# Screening films with (10-10) faces for a target surface energy

Which of 10 films with (10-10) faces has a surface energy of 0.498 J/m², to within 0.090 J/m²? Each candidate is calculated in turn with PET-MAD-S 1.6 in UPET 0.3.1.

Earlier calculations give the following mean nearest-neighbour distance for the candidates:

```
candidate          crystal structure    film  mean nearest-neighbour distance (Å)
AlCd(10-10)                     R-3m   5.1 Å                               2.7395
WN(10-10)                   wurtzite   7.6 Å                               1.9586
ZrTi2N3(10-10)                 P-3m1  10.6 Å                               2.0517
Mg2Sn(10-10)                   P-62m   9.7 Å                               3.0415
Cs3RbI2Br2(10-10)               R-3m   6.0 Å                               3.4841
Hf2TiN3(10-10)                 P-3m1  10.9 Å                               2.1081
Al6As5P(10-10)                  P31m   6.0 Å                               2.4088
RhPb(10-10)                   P6/mmm  11.4 Å                               2.7478
Mg2ZnO3(10-10)                 P-3m1  10.4 Å                               1.9822
Ti2AlC(10-10)               P6_3/mmc  13.3 Å                               2.2550
```

In earlier results for films with (10-10) faces, those with a larger mean nearest-neighbour distance have mostly had a lower surface energy. This trend, which holds for films with (10-10) faces, is used to guide the choice.

1. The search starts with ZrTi2N3(10-10), which gives 2.791 J/m².
2. The value is above the target. The next candidate has a larger mean nearest-neighbour distance: Mg2Sn(10-10), at 3.0415 Å, which gives 0.572 J/m².

The search is complete after two runs, as this is the crystal sought.